### Tuning the band gap of ZnCdO2 (P3m1) by share of Cd replaced by Mg

The aim was to find the share of Cd replaced by Mg at which ZnCdO2 (P3m1) attained a band gap of 0.82 eV within 0.10 eV. Calculations were performed with WC in Quantum ESPRESSO. The geometries were taken from an earlier relaxation with PBE. Only the settings 0, 33.3, 66.7 and 100 % were available for the calculations.

At 66.7 %, the initial run resulted in 1.11 eV.

The result exceeded the target. Since one run could not indicate the direction, a further run followed at 0 %, which gave 0.00 eV.

The results at 0 % and 66.7 % bracketed the target. A run at 33.3 %, within this interval, gave 0.55 eV.

No available setting met the target. The target of 0.82 eV lay between the results for 33.3 % and 66.7 %, which are neighbouring settings, but neither result fell within the tolerance. The closest was 33.3 %, with 0.55 eV. Linear interpolation between the two results placed the target at about 49 %.